Using PBE in GPAW, I look for the shear strain between [1-100] and [11-20] at which the mean nearest-neighbour distance of La3Al2FeO9 (P-3m1) equals 2.071 Å, within 0.001 Å. I can only run the calculations at 0, +1.8, +3.6 and +5.4 %, so the answer must be picked from these settings.

The first calculation is at +3.6 %. It gives 2.048 Å.

Too low, but from one point I do not know which way to move. A second run at +1.8 % gives 2.065 Å.

Still not far enough, although the direction is right. The run at 0 % gives 2.071 Å.

This is within the tolerance of the target, so I stop here after three runs.